## Finding a crystal with a set lattice parameter c among crystals of space group P31m that contain tin

To find the crystal among 12 crystals of space group P31m that contain tin whose lattice parameter c is 6.9490 Å, within 0.0200 Å, the candidates were calculated one by one with UPET at the PET-OMat-S level. Each candidate is listed below together with its mean atomic mass, which was known in advance.

| candidate | mean atomic mass (u) |
|---|---|
| Si2GeSn | 61.9 |
| Si5Sn | 43.2 |
| MgZn3Sn2Se3S3 | 65.9 |
| Si3Ge6SnPb2 | 87.8 |
| SiGe2Sn | 73.0 |
| SiGe6Sn5 | 88.1 |
| Mg2Zn3SnSe3S3 | 58.0 |
| Si8GeSn3 | 54.5 |
| Si6GeSn5 | 69.6 |
| Si5SnC6 | 27.6 |
| Si6Ge5Sn | 54.2 |
| Si5Ge4Sn3 | 65.6 |

Earlier results for crystals of space group P31m that contain tin show that those with a higher mean atomic mass mostly also have a larger lattice parameter c, and this trend was used to guide the choice of candidates.

1. I started with Si5Ge4Sn3, and its lattice parameter c comes out as 6.8124 Å.
2. Since the result is too low, I chose a crystal with a higher mean atomic mass next, namely Si6GeSn5 (69.6 u), and it gives 6.9405 Å.

This value is sufficiently close to the target, so this crystal is the one the search was aiming for.